At which pressure does the electron mean free path at 300 K of ZrH2 (I4/mmm) come to 17.87 nm, to within 0.30 nm? Calculations with r2SCAN in the unnamed plane-wave code are used to find out. Runs are limited to 0, 4, 8 and 16 GPa.

Run 1 at 0 GPa gives 14.61 nm. Run 1 was made at an extreme setting. Its result falls short of the target, which leaves the settings on one side as the only candidates. 4 GPa follows and yields 16.28 nm. A straight line through the last two points meets the target at about 7.8 GPa, so the next run is at 8 GPa, the nearest available setting. It gives 17.90 nm. This is within the tolerance, and the search ends.